Which of the 13 crystals that contain tellurium reaches a minimum direct gap of 3.315 eV, within 0.100 eV? The candidates are calculated in turn with r2SCAN, using VASP.

Earlier calculations give the mean nearest-neighbour distance for each candidate, as shown below.

```
candidate          mean nearest-neighbour distance (Å)
LiInTe2 (I-42d)                                   2.78
Zn6Te5Se (P31m)                                   2.57
Li2GeTe3 (Imm2)                                   2.62
BeCd3TeSe3 (P3m1)                                 2.52
Li2TiTeO6 (R3)                                    1.92
Li2ZrTeO6 (R3)                                    1.95
Cd5Te2Se2S (Imm2)                                 2.68
MgCdHg2Te4 (Pmm2)                                 2.82
Zn2Cd2TeSe3 (Cm)                                  2.55
MgCdHgTe3 (Imm2)                                  2.82
LiBiTeO6 (Imma)                                   2.01
Pb3Te2S (I4/mmm)                                  3.08
BeTeO4 (I-4)                                      1.66
```

Among crystals that contain tellurium, a larger mean nearest-neighbour distance has mostly been found together with a smaller minimum direct gap in earlier results. The search makes use of this. The calculation for BeTeO4, the first candidate, yields 3.748 eV. Too high. We move to a larger mean nearest-neighbour distance and take Li2TiTeO6, whose mean nearest-neighbour distance is 1.92 Å. The result is 3.324 eV. With this value the target of 3.315 eV is met within the tolerance, and this crystal is taken as the one sought.